### Target mean nearest-neighbour distance for Li3Bi (Fm-3m): search over biaxial strain in the (001) plane

Calculations with PBEsol in GPAW 26.7.0 are used to determine the biaxial strain in the (001) plane at which the mean nearest-neighbour distance of Li3Bi (Fm-3m) equals 2.899 Å, within 0.002 Å. Runs can be performed at -1.2, 0, +1.2 and +2.4 %, and at no other setting.

The first run, at 0 %, gives 2.889 Å. It is known that stretching a crystal usually moves its atoms apart. As the value was too low, the search moved to +1.2 %, and the result was 2.899 Å. This is within the tolerance, and the search was stopped after two runs.